Calculations with PBEsol in VASP are used to find the pressure that brings the mean nearest-neighbour distance of BaZnF4 (R-3m) to 2.1605 Å, within 0.0050 Å. Calculations can be done at 0, 5, 10 and 15 GPa and at no other setting.

At 0 GPa, the first run gives 2.2242 Å. It is known that pressure usually brings the atoms closer together. With the current value too high, the search continues at 10 GPa, which yields 2.1631 Å. With this value the target of 2.1605 Å is met, and no further run is needed.